We look for the biaxial strain in the (0001) plane at which GaBO3 (R-3c) has a band gap of 4.02 eV, within 0.05 eV. All runs use PBE in VASP 6.6.1. Calculations can be run at -3, -1.5, 0, +1.5 and +3 % and at no other settings.

The first result, at 0 %, is 3.77 eV. The value is too low. With one run the direction is unknown, so we try +3 %, which gives 3.18 eV. A straight line through the last two runs reaches the target at about −1.3 %. The nearest available setting, −1.5 %, gives 4.00 eV. This is close enough to the target, and the search ends after three runs.